Search among films with (010) faces that contain tin for a target surface energy

Which of 8 films with (010) faces that contain tin has a surface energy of 0.135 J/m², within 0.030 J/m²? Candidates are calculated one at a time with SevenNet-0 in SevenNet. We list the mean nearest-neighbour distance of the candidates in the table below. The values are taken from earlier calculations.

| candidate | crystal structure | film | mean nearest-neighbour distance (Å) |
|---|---|---|---|
| AuPdSn8(010) | C222 | 5.8 Å | 2.789 |
| Li2Au3Sn(010) | C2/m | 4.2 Å | 2.695 |
| HfSnO4(010) | Cmmm | 3.4 Å | 2.051 |
| Ni2CuSn(010) | Ama2 | 9.2 Å | 2.498 |
| Si4Ge6SnPb(010) | Cm | 6.1 Å | 2.453 |
| AuPtSn8(010) | C222 | 5.9 Å | 2.807 |
| GeSnO4(010) | Cmmm | 6.6 Å | 1.945 |
| SnPb2SeS2(010) | Cm | 6.4 Å | 2.694 |

Earlier results for films with (010) faces that contain tin show that those with a larger mean nearest-neighbour distance mostly have a lower surface energy. This guides the choice among the candidates.

Candidate 1 is GeSnO4(010). Its surface energy is 0.811 J/m².

The result is above the target. A larger mean nearest-neighbour distance is chosen next: Ni2CuSn(010), with 2.498 Å, which gives 0.970 J/m².

The rule of thumb fails for Ni2CuSn(010), whose result moved away from the target. The mean nearest-neighbour distance does not account for everything. Since the value is too high, AuPtSn8(010) is taken next for its larger mean nearest-neighbour distance of 2.807 Å. The result is 0.151 J/m².

The crystal therefore meets the target. No further candidates were examined.